## Locating the biaxial strain in the (001) plane at which AgGaS2 (I-42d) attains a given density

The aim here is to find the biaxial strain in the (001) plane for which AgGaS2 (I-42d) has a density of 4.744 g/cm³, within 0.007 g/cm³, using r2SCAN calculations in the unnamed code. Runs are limited to -4.5, -3, -1.5 and 0 %, and no intermediate settings are available.

The first run, at 0 %, gives 4.663 g/cm³. Physically, stretching a crystal usually lowers its density. As the value so far is too low, the next run was made with -3 %, which yields 4.747 g/cm³. With this, the target of 4.744 g/cm³ is met within the tolerance, and the search stops here.